Target band gap of HfGeO4 (P-4m2): scan over pressure

The task was to find the pressure at which the band gap of HfGeO4 (P-4m2) reached 1.534 eV, within 0.020 eV. This was answered with calculations using r2SCAN in VASP. The calculations started from crystal structures that had been relaxed with PBE. Runs could be carried out only at 0, 4, 8 and 16 GPa.

A first run was made at 0 GPa. It gave 1.420 eV. The first result, obtained at the end of the available range, was too low. Only one direction was left to search, and 8 GPa was tried next. It gave 1.617 eV. A linear estimate from the last two runs put the target at about 4.6 GPa, so we ran at 4 GPa, the closest setting available. It gave 1.521 eV. This was within the tolerance, and the search ended there.